The 11 candidates are crystals that contain tin, and the aim is a shear modulus of 24.29 GPa within 3.00 GPa. Calculations use PBE in GPAW, one candidate per run. The candidates and their mean nearest-neighbour distance, taken from earlier calculations:

```
candidate         structure  mean nearest-neighbour distance (Å)
LiPd2Sn             Heusler                                 2.75
Mg6SiGeSn              Imm2                                 2.79
HfSnO3     cubic perovskite                                 2.25
Rb2SnBr6              Fm-3m                                 2.92
Cs2SnBr6              Fm-3m                                 2.95
Si5Sn                  P3m1                                 2.40
Si3Sn                  Fmm2                                 2.43
Si5GeSnC5                R3                                 1.96
Ge3Sn                 P-4m2                                 2.57
CaCdSn2O6                R3                                 2.12
FeRu2Sn             Heusler                                 2.70
```

Among crystals that contain tin, a larger mean nearest-neighbour distance has mostly gone with a lower shear modulus in earlier results. The choice is guided by this.

The search starts with Ge3Sn, for which a shear modulus of 33.97 GPa is obtained. Since the last value exceeds the target, a candidate with a larger mean nearest-neighbour distance is chosen. FeRu2Sn (2.70 Å) gives 88.81 GPa. The result for FeRu2Sn moved away from the target, against the rule of thumb. So the mean nearest-neighbour distance is not all that counts. The search continues. Since the last value exceeds the target, a candidate with a larger mean nearest-neighbour distance is chosen. Cs2SnBr6 (2.95 Å) gives 4.04 GPa. The last two results, joined by a straight line, point to a mean nearest-neighbour distance of about 2.89 Å. Nearest among those left is Rb2SnBr6 (2.92 Å), which gives 4.59 GPa. Below target, so the next candidate has a smaller mean nearest-neighbour distance: LiPd2Sn at 2.75 Å, giving 23.55 GPa. The target of 24.29 GPa is met by this crystal. The search is complete after five runs.